Adjusting the pressure to reach a required Fermi velocity of Ca (fcc)

The aim is to find the pressure that brings the Fermi velocity of Ca (fcc) to 3.0 ×10⁵ m/s, with a tolerance of 0.1 ×10⁵ m/s. Runs were done with WC in FLEUR. Geometries were taken from a previous relaxation with PBEsol. Calculations can be carried out at 0, 1.5, 3 and 6 GPa only.

A first calculation was made at 0 GPa, giving 3.6 ×10⁵ m/s.

A result that is too high at the edge of the range leaves only one direction open. Accordingly, 1.5 GPa was chosen next, giving 3.3 ×10⁵ m/s.

The linear estimate based on the last two points is about 3.0 GPa. Since 3 GPa is the nearest setting that can be used, it was run next and yields 3.0 ×10⁵ m/s.

The result is close enough to the target of 3.0 ×10⁵ m/s, and three runs were needed in total.